Which of 13 crystals that contain cadmium has a minimum direct gap of 1.581 eV, within 0.090 eV? Calculations with PBEsol0 in VASP answer this, one candidate at a time. Before these calculations were made, the structures had been relaxed with a different method, PBEsol.

Each candidate's mean atomic mass is known beforehand, as the following table shows.

| candidate | mean atomic mass (u) |
|---|---|
| ZnCdTe2 (P-4m2) | 108 |
| ZnCdO2 (P-4m2) | 52 |
| VCdBiO6 (P-1) | 52 |
| Cd3Te2Se (Imm2) | 112 |
| CdO (zinc blende) | 64 |
| Cd5Te4S (R3m) | 110 |
| Cd5HgTe3Se3 (Cm) | 115 |
| VCdAsO6 (P-1) | 37 |
| CaCdAsCl (P-6m2) | 66 |
| TaVCdO6 (P-1) | 49 |
| BeCdSeS (R3m) | 58 |
| CdHg2S3 (Cm) | 102 |
| ZnCd2Te3 (I-4m2) | 112 |

Earlier results for crystals that contain cadmium show that those with a higher mean atomic mass mostly have a smaller minimum direct gap. This guides the choice among the candidates. For the first candidate, CaCdAsCl, the minimum direct gap is found to be 1.374 eV. Since the result falls short of the target, we turn to a lower mean atomic mass and take BeCdSeS, with 58 u, which gives 3.575 eV. A linear estimate through the last two points gives a mean atomic mass of about 65 u for the target. The remaining candidate closest to this is CdO, with 64 u, and the calculation gives 1.586 eV. The value lies within the tolerance, so this is the crystal the search was meant to find.